# Screening crystals of space group P-6m2 that contain sulfur for a target elastic constant C11

Goal: among 12 crystals of space group P-6m2 that contain sulfur, find one with an elastic constant C11 of 75.87 GPa within 6.00 GPa. The elastic constant C11 is computed with PET-OMAD-S in UPET 0.3.1 for one candidate after another.

The table below lists the formation energy of each candidate from earlier calculations.

```
candidate,formation energy (eV/atom)
Al4As2S3,-0.4993
Al4P2S3,-0.5261
Nb4Se3S,-0.7948
Ba2Ag2CS,-0.0828
AuBiS2,-0.1347
Nb4PC2S,-0.9087
Al4AsPS3,-0.4925
Nb4SeS3,-0.9892
Al4SbPS3,-0.3782
Na2ZrWS4,-1.1113
Cs2GeCS,0.2669
HfTi7S8,-1.6500
```

Earlier results for crystals of space group P-6m2 that contain sulfur show that those with a higher formation energy mostly have a lower elastic constant C11. This relation guides the choice among the candidates.

First run: Ba2Ag2CS, giving 87.92 GPa. Since the result is above the target, I picked a crystal with a higher formation energy: Cs2GeCS, at 0.2669 eV/atom. It gives 79.95 GPa. That is within tolerance of the target, so this is the crystal the search was for.